The question is at which biaxial strain in the (100) plane the effective hole mass of ZrHf3Se3S5 (Cm) equals 0.440 mₑ, to within 0.008 mₑ. It is answered by r2SCAN+D3(BJ) calculations carried out in the unnamed code. Runs are available only at the following settings: -1, -0.5, 0, +0.5 and +1 %.

The first run is made at 0 % and gives 0.304 mₑ. Since the value falls short of the target and a single point gives no slope, a run at +1 % follows. Result: 0.443 mₑ. The search is terminated: the tolerance is satisfied after two runs.